For SiGe3O8 (Immm), we look for the biaxial strain in the (001) plane at which the volume per atom comes to 9.55 Å³, within 0.05 Å³. Each run is a calculation with PBE+D3(BJ) in CP2K. Calculations are available only at the following settings: -3, -1.5, 0, +1.5 and +3 %.

The first run, at 0 %, gives 9.27 Å³. The value so far is too low. Since stretching a crystal usually gives it more volume, the next setting should lie on the side this indicates, so we try +1.5 %. It gives 9.52 Å³. That is close enough to 9.55 Å³, and the search stops after two runs.